Following the volume per atom of Al4As3P (Amm2) as the biaxial strain in the (001) plane changes, up to the target value

For Al4As3P (Amm2), where does the volume per atom hit 22.23 Å³, to within 0.02 Å³, as we vary the biaxial strain in the (001) plane? We find out with MACE-MPA-0 in MACE. Keep in mind, though, that runs are possible at -2.4, -1.6, -0.8 and 0 % and nowhere in between.

Beginning at -0.8 %, the result is 22.52 Å³. What we have so far is too high. Physics helps here: stretching a crystal usually gives it more volume. Following that, the next setting is -1.6 %, and it gives 22.38 Å³. The linear estimate from the last two runs is about -2.46 %. We take -2.4 %, as close as we can get, which gives 22.23 Å³. This lands close enough to 22.23 Å³, so we are done after three runs.